Volume per atom screening of crystals of three elements against a target value

Using UPET 0.3.1 with PET-OMat-S+D3(BJ), the volume per atom is calculated for candidates from 10 crystals of three elements, one at a time, until one reaches 14.22 Å³ within 0.60 Å³. Each candidate's mean atomic mass is known beforehand and is given in the table below.

```json
[
  {"candidate": "In2SeS (Pm)", "mean atomic mass (u)": 85.2},
  {"candidate": "In2Ge2O7 (C2/m)", "mean atomic mass (u)": 44.3},
  {"candidate": "ZnSnAs2 (I-42d)", "mean atomic mass (u)": 83.5},
  {"candidate": "Ca2As2O7 (C2/m)", "mean atomic mass (u)": 31.1},
  {"candidate": "Bi2Te2Se (R3m)", "mean atomic mass (u)": 150.4},
  {"candidate": "MgSc2Se4 (R-3m)", "mean atomic mass (u)": 61.4},
  {"candidate": "LiTlC (half-Heusler)", "mean atomic mass (u)": 74.4},
  {"candidate": "Ga5InSe6 (Cm)", "mean atomic mass (u)": 78.1},
  {"candidate": "W2SeS3 (Pm)", "mean atomic mass (u)": 90.5},
  {"candidate": "Au5HCl4 (I4/mmm)", "mean atomic mass (u)": 112.8}
]
```

Earlier results for crystals of three elements show that those with a higher mean atomic mass mostly have a larger volume per atom, and this guides the choice of candidates.

A first calculation, for In2SeS, returns 27.95 Å³. Since the result is above the target, In2Ge2O7 is chosen next for its lower mean atomic mass of 44.3 u. Its result is 13.27 Å³. Since the result is below the target, LiTlC is chosen next for its higher mean atomic mass of 74.4 u. Its result is 13.96 Å³. This meets the target of 14.22 Å³ to within tolerance, and the search among the crystals ends.